### Pressure as a means of setting the minimum direct gap of Li2TaNbO6 (R-3)

The question addressed here is what pressure gives Li2TaNbO6 (R-3) a minimum direct gap of 2.99 eV, allowing a deviation of 0.01 eV. It is answered by calculations with PBE in VASP 6.6.1. Calculations are available only at 0, 2.5, 5 and 7.5 GPa.

Starting at 0 GPa, the calculation returns 2.95 eV. The value from the first run, taken at an end of the range, was too low. Since the search cannot go further in that direction, it proceeds to 5 GPa, where the value is 3.01 eV. A straight line through the last two runs reaches the target at about 3.3 GPa. The nearest available setting, 2.5 GPa, gives 2.98 eV. This value meets the target within the tolerance, and the search is therefore complete.